## Determination of the share of S replaced by As that gives Sn2SeS3 (Cm) a prescribed lattice parameter b

The question considered here is at which share of S replaced by As the lattice parameter b of Sn2SeS3 (Cm) reaches 3.8039 Å, to within 0.0040 Å. It is answered by calculations with PET-OMat-S+D3(BJ) in UPET. Calculations can be performed only at the following settings: 0, 5.56, 8.33 and 16.67 %.

The search begins at 8.33 %, where the value obtained is 3.7569 Å.

The value falls short of the target. One run alone does not indicate the direction of change, so a further run follows at 0 %, giving 3.7169 Å.

Drawing a straight line through the two most recent results, one expects the target at roughly 18.1 %. At 16.67 %, the nearest setting to this, the value is 3.8046 Å.

The deviation from the target is within the tolerance, and the search ends here.